This section seeks the biaxial strain in the (001) plane at which BaTi2PbO6 (Pm) attains a band gap of 1.76 eV, to within 0.01 eV, using PBEsol as implemented in VASP. Calculations are available only at -1.5, -1, -0.5 and 0 %, so the answer can be given only in terms of these settings.

A first calculation at 0 % gives a value of 1.89 eV. The opening run used a setting at the limit of the range, and its value turned out to be too high. This left only one side of the range open, so the search moved on to -0.5 %, where the value was 1.82 eV.

The last two runs, joined by a straight line, suggest that the target lies at about -0.93 %. The next run therefore uses -1 %, the nearest setting available, and gives 1.79 eV. From a straight line through the last two results, the target should be reached at about -1.50 %, and the run at the nearest available setting, -1.5 %, yields 1.76 eV. The result is thus within the tolerance, which concludes the search after four runs.